### Formation energy across crystals that contain tungsten: progress toward a match

The question for this part of the work was which of 9 crystals that contain tungsten reaches a formation energy of -2.4622 eV/atom, within 0.0900 eV/atom. We answered it with PBEsol calculations in Quantum ESPRESSO, one candidate after another. Below, each candidate appears with its mean atomic mass, which was available from the outset.

| candidate | structure | mean atomic mass (u) |
|---|---|---|
| TaNbW4 | Cmmm | 168.20 |
| TaW3 | Cmmm | 183.12 |
| NbW7 | P-4m2 | 172.47 |
| W3Mo5 | C2/m | 128.91 |
| TaWSi3Ge | Amm2 | 86.95 |
| Ir2WMoO8 | P-1 | 66.02 |
| Hf2NbW2N5 | Cm | 88.76 |
| TiV2WO8 | Pm | 38.47 |
| W3MoO12 | P4mm | 52.47 |

Earlier results for crystals that contain tungsten show that those with a higher mean atomic mass mostly also have a higher formation energy, and this was used to guide the choice of candidates.

1. A first calculation, for TaW3, yielded a formation energy of -0.0634 eV/atom.
2. This is too high, so we turned next to a crystal with a lower mean atomic mass, namely W3MoO12, whose mean atomic mass is 52.47 u. It gave -2.1488 eV/atom.
3. The result was too high. We therefore chose a candidate with a lower mean atomic mass, TiV2WO8 with 38.47 u, and obtained -2.5133 eV/atom.

This is the crystal that was sought, so the search ended here after three runs.